This section searches 11 crystals that contain carbon for one whose Young's modulus is 270 GPa, within 9 GPa. Each candidate is calculated separately with MACE-MPA-0 in MACE 0.3.16.

The volume per atom of each candidate, known from earlier calculations, is listed in the following table.

| candidate | volume per atom (Å³) |
|---|---|
| HfWMoC2 (R3m) | 12.5 |
| TaMoC2 (P-6m2) | 11.0 |
| Zr4SeC2S (P-6m2) | 16.1 |
| YScC3N6 (Cm) | 12.2 |
| CrMoCN (P3m1) | 9.2 |
| V4CN3 (Pmmm) | 8.7 |
| TiTa2NbV2C4 (Pm) | 11.9 |
| Ti8Al2C3N3 (P-3m1) | 11.7 |
| Mn6ZnHgCN (P4mm) | 12.1 |
| TaSi4C5 (P3m1) | 11.3 |
| Si5GeSnC3 (Cm) | 14.7 |

In selecting candidates, use was made of the observation that crystals that contain carbon with a larger volume per atom mostly have a lower Young's modulus, according to earlier results.

The first calculation, for Ti8Al2C3N3, yields a Young's modulus of 328 GPa.

This result is too high, so a crystal with a larger volume per atom is taken next: HfWMoC2, with 12.5 Å³. It gives 268 GPa.

This crystal is therefore the one sought.